# Tuning the strain normal to the plane of HfSnPb2O6 (I4/m) by biaxial strain in the (100) plane

For HfSnPb2O6 (I4/m), the question was at which biaxial strain in the (100) plane its strain normal to the plane would equal -1.36 %, to within 0.10 %. Runs with SevenNet-l3i5 in SevenNet 0.13.0 were made to answer it. Runs could be performed only at -1.6, -0.8, +0.8 and +1.6 %.

The search began at -1.6 %, which gave 1.47 %. At this stage the result was too high. It is known that a crystal that is stretched in a plane usually gets thinner across it, so the search moved to -0.8 %. There the value was 0.73 %. Drawing a straight line through the last two results placed the target near +1.46 %. The closest setting available was +1.6 %, and it gave -1.42 %. That value was close enough to -1.36 %, and no further runs were made. In total the search took three runs.